Calculations with r2SCAN in VASP 6.6.1 were used to determine at which share of O replaced by S the lattice parameter c of Zr2HfTiO8 (C222) came to 6.97 Å, within 0.04 Å. The calculations were restricted to the settings 0, 25, 75 and 100 %, and no other values were accessible.

The first value obtained, at 25 %, was 6.29 Å.

Too low a value had been obtained, and with only one run the direction was unclear. At 75 %, the second run gave 6.98 Å. That value was close enough to 6.97 Å, and no further runs were made. In total the search took two runs.